The aim here is to find the share of Si replaced by Ge at which Si (diamond) has a volume per atom of 22.27 Å³, give or take 0.10 Å³, using calculations with Tersoff in LAMMPS. Any answer has to come from a short list, since runs are available at 0, 12.5, 50, 87.5 and 100 % and nowhere in between.

The opening run is made at 12.5 % and returns 20.34 Å³.

So far the value is too low, and with a single run there is no telling which direction helps. At 50 %, the second run gives 21.27 Å³.

A linear estimate from the last two runs points to roughly 90 %, so the next run is at 87.5 %, the nearest available, giving 22.28 Å³.

The result is within the tolerance, so the search finishes after three runs.